# Search over pressure for a set volume per atom of NaLaHf2O6 (Amm2)

At what pressure does the volume per atom of NaLaHf2O6 (Amm2) reach 13.509 Å³, within 0.030 Å³? To be settled by PBE calculations in VASP. The available settings are 0, 2, 4 and 6 GPa. No runs are possible between or beyond them.

At 4 GPa the result is 13.568 Å³. The result is too high, and pressure lowers the volume per atom. Moved to 6 GPa accordingly, which gives 13.406 Å³. Search ended without a match. The target (13.509 Å³) falls between the results for 4 GPa and 6 GPa, which are adjacent settings, yet both are outside tolerance. 4 GPa comes nearest with 13.568 Å³. Linear interpolation puts the target at roughly 4.7 GPa.